**Selection from crystals of space group P3m1 by maximum zone-centre phonon frequency without LO shift**

Among 10 crystals of space group P3m1, a crystal with a maximum zone-centre phonon frequency without LO shift of 211 cm⁻¹ within 6 cm⁻¹ is sought. The candidates are calculated one after another with PET-OMat-S+D3(BJ) in UPET 0.3.1. For each candidate, the mean nearest-neighbour distance obtained in earlier calculations is given in the table below.

| candidate | mean nearest-neighbour distance (Å) |
|---|---|
| Bi6TeSe5 | 2.9649 |
| Zn3HgSe4 | 2.4767 |
| HfTiS4 | 2.4783 |
| AlGa2InTe4 | 2.6403 |
| WMoTeSe3 | 2.5647 |
| Ga3InTe4 | 2.6337 |
| Zn3HgS4 | 2.3518 |
| Zn3HgTe4 | 2.6609 |
| Ga2InSb3 | 2.6826 |
| Hf2Se3S | 2.6250 |

Earlier results indicate that, within crystals of space group P3m1, the maximum zone-centre phonon frequency without LO shift mostly falls as the mean nearest-neighbour distance rises: those with a larger mean nearest-neighbour distance have a lower maximum zone-centre phonon frequency without LO shift. The search was directed on this basis.

Calculation of Ga3InTe4 as the first candidate yields 273 cm⁻¹.

The result lies above the target. Accordingly, Ga2InSb3, whose mean nearest-neighbour distance of 2.6826 Å is larger, is calculated next and gives 212 cm⁻¹.

The target of 211 cm⁻¹ is reached within the tolerance, and the search was completed after two runs with this crystal.